Calculations with PET-OMAD-S in UPET 0.3.1 are used, one candidate at a time, to find which of 14 crystals that contain lithium has a linear thermal expansion coefficient at 300 K of 5.84 ×10⁻⁶/K to within 0.60 ×10⁻⁶/K. The table below lists the bulk modulus of each candidate, taken from earlier calculations.

```
candidate,bulk modulus (GPa)
Li4Zn4As3P (P-43m),61.06
LiNi2P2 (I4/mmm),127.31
Li2ZnCdAs2 (P-4m2),53.53
LiAlGe (half-Heusler),58.93
Li8Te3S (Pm-3m),28.22
LiHg (CsCl type),37.83
NaLiSe (P4/nmm),31.38
RbLiSe (P4/nmm),22.87
LiMgPdSn (F-43m),77.30
LiPN2 (I-42d),133.50
BaLiAs (P6_3/mmc),36.49
LiBeSb (P4/nmm),42.73
LiAg2Si (Heusler),88.26
LiAl3 (Cu3Au type),59.64
```

Within crystals that contain lithium, earlier results show that the linear thermal expansion coefficient at 300 K is mostly smaller where the bulk modulus is higher. This tendency guides the selection.

With RbLiSe as the first candidate, the result is 28.89 ×10⁻⁶/K. The result is too high, so the next candidate should have a higher bulk modulus: LiNi2P2, at 127.31 GPa, which gives 13.12 ×10⁻⁶/K. With the value too high, LiPN2 follows, having a higher bulk modulus of 133.50 GPa. It gives 6.20 ×10⁻⁶/K. Here the tolerance is met, and this crystal is the one that was looked for.